In this exercise, the biaxial strain in the (100) plane is varied until the band gap of ZnCdBr2Cl2 (Cm) lies within 0.010 eV of 2.911 eV. The band gap is calculated with LDA in SIESTA. Before these calculations, the structures had been relaxed with another method, r2SCAN+D3(BJ). For this exercise, the available settings are limited to 0, +1, +2 and +3 %.

A first calculation at 0 % yields 3.039 eV. Since the starting setting was an extreme one and its result came out too high, the search can only move in one direction. Trying +2 % gives 2.917 eV. With this, the result is within the tolerance and we stop after two runs.